The question is which of 14 crystals that contain nitrogen reaches an elastic constant C33 of 522 GPa within 30 GPa. Each candidate gets its own PET-OMAD-S calculation in UPET 0.3.1. From earlier calculations I already have the formation energy for every candidate, listed below.

| candidate | structure | formation energy (eV/atom) |
|---|---|---|
| Ba2CaN2 | I4/mmm | -0.3734 |
| Ge3N4 | P6_3/m | -0.1994 |
| ZrWN | P4/nmm | -0.3194 |
| ZrHf3N4 | P-6m2 | -1.9174 |
| TaNbCN | P4/mmm | -0.8984 |
| ZrSiN2 | P4/mmm | -0.7687 |
| Ga2InN3 | P3m1 | -0.3432 |
| TaVN2 | P-6m2 | -1.3273 |
| Hf3Si3N8 | R-3m | -1.2097 |
| Ta2Nb2VN5 | P-6m2 | -1.3343 |
| Hg2Ge2N3Cl3 | R3 | -0.0028 |
| YGaIn2N4 | I4/mmm | -0.3924 |
| Ga5As2PN2 | R3m | -0.1683 |
| CaTiPN | R3m | -1.2348 |

In earlier results for crystals that contain nitrogen, the formation energy and the elastic constant C33 mostly move in opposite directions, with a higher formation energy usually meaning a lower elastic constant C33. This guides my choice.

My first calculation is for Hg2Ge2N3Cl3. The result is 66 GPa. That is too low, so I take a crystal with a lower formation energy: Hf3Si3N8, with -1.2097 eV/atom. It gives 510 GPa. The result is close enough to 522 GPa, which makes this the crystal I was after.